TiTe2 (CdI2 type): determination of the strain along [1-100] under uniaxial stress that yields a specified Fermi velocity

The aim is to find the strain along [1-100] under uniaxial stress at which the Fermi velocity of TiTe2 (CdI2 type) reaches 4.43 ×10⁵ m/s, within 0.01 ×10⁵ m/s. This is determined by calculations with LDA in CP2K. The runs are restricted to the settings -1.2, 0, +1.2 and +2.4 %.

Starting at 0 % gave 4.53 ×10⁵ m/s. Being above the target, this value calls for a second run to show which way to go. At +2.4 %, 4.34 ×10⁵ m/s was obtained.

From a straight line through the last two points, the target is expected at approximately +1.3 %, so the nearest available setting, +1.2 %, was used next, giving 4.43 ×10⁵ m/s. With this result inside the tolerance, the search was concluded after three runs.